A crystal with a band gap of 1.715 eV, within 0.300 eV, is sought among 10 crystals of three elements. One candidate at a time is calculated with GLLB-SC in GPAW. The geometries used here come from an earlier relaxation with r2SCAN.

Below, each candidate is listed with its known mean atomic mass.

\begin{tabular}{lrr}
\hline
candidate & structure & mean atomic mass (u) \\
\hline
HfTiO4 & Cm & 48.4 \\
ZnBe2Cl6 & C222 & 32.9 \\
CdPb3Se4 & C2/m & 131.2 \\
ZnIn2Se4 & I-4 & 87.3 \\
K3BrO & Pm-3m & 42.6 \\
Cs2HgO2 & I4/mmm & 99.7 \\
Ga2InAs3 & Cmc2\_1 & 79.8 \\
ZnHgS2 & P3m1 & 82.5 \\
Tl3AsSe3 & R3m & 132.1 \\
ZrSi3O8 & P3 & 25.3 \\
\hline
\end{tabular}

The choice of candidates is guided by earlier results for crystals of three elements. In these, the band gap is mostly smaller when the mean atomic mass is higher.

Starting with HfTiO4, the result is 5.394 eV. The result is above the target. A higher mean atomic mass is chosen next: Cs2HgO2, with 99.7 u, which gives 4.510 eV. This result is too high, so the next candidate should have a higher mean atomic mass. It is Tl3AsSe3, with a mean atomic mass of 132.1 u, and gives 1.700 eV. This value is within the tolerance. The search ends with this crystal, after three runs.